Find the pressure at which SrF2 (fluorite) has an elastic constant C12 of 97.5 GPa, within 3.0 GPa. The runs use PBEsol in Quantum ESPRESSO 7.5. We may compute the crystal at 0, 3, 6 and 12 GPa and at no other setting.

At 3 GPa, the first run gives 60.0 GPa. One run below the target fixes no direction, so a second is made at 12 GPa, giving 98.3 GPa. This matches 97.5 GPa within the tolerance, which ends the search. By interpolating between runs, the value 97.5 GPa itself falls at about 11.81 GPa.